This page records a search for the biaxial strain in the (001) plane that brings the density of PbS (rock salt) to 6.97 g/cm³ (tolerance 0.01 g/cm³), using PBE as implemented in CP2K 2026.2. Only the following settings can be computed: 0, +0.75, +1.5 and +2.25 %.

The search begins at +1.5 %, where the result is 7.06 g/cm³.

The result up to this point is too high. Given that stretching a crystal usually lowers its density, the setting +2.25 % is taken next, and it gives 6.97 g/cm³.

The result is within the tolerance, so no further runs are needed. The search required two runs in total.